Which of 8 crystals of space group Pm-3n has an elastic constant C11 of 392.41 GPa, to within 3.00 GPa? I answer it with PBE in VASP, one candidate after another.

Earlier calculations give the mean nearest-neighbour distance for each candidate, listed below.

```
candidate  mean nearest-neighbour distance (Å)
Ta3Au                                   2.6968
TiMo3                                   2.5958
Nb3Sb                                   2.7236
Ta3Sb                                   2.7276
Nb3Si                                   2.6302
Mo3Si                                   2.5257
Nb3Au                                   2.6928
Nb3Pt                                   2.6680
```

Earlier results for crystals of space group Pm-3n show that those with a larger mean nearest-neighbour distance mostly have a lower elastic constant C11, and I use that to guide the choice.

First comes Nb3Pt. Its elastic constant C11 is 380.68 GPa. Too low, so I move to a smaller mean nearest-neighbour distance. TiMo3 has 2.5958 Å and comes out at 395.40 GPa. This lies within the tolerance, so the search ends with this crystal after two runs.